We want to find the thickness of a film with (100) faces at which the electron affinity of SnO2 (rutile) comes to 6.24 eV, to within 0.02 eV, and use PBE calculations in VASP 6.6.1 for this purpose. It is worth keeping in mind that the runs are limited to a fixed set of settings, namely 4.8, 7.2, 9.7 and 12.1 Å.

The search begins at 9.7 Å, where the value is 6.53 eV. This value lies above the target. One run alone does not tell us in which direction to go, so we try 12.1 Å next and obtain 6.64 eV. The direction was wrong, and we switch to 7.2 Å, on the other side. There the value is 6.40 eV. The direction is right, but the target has not been reached. The next run, at 4.8 Å, yields 6.24 eV. Since this lies within the tolerance, no further runs are needed. In total the search took four runs.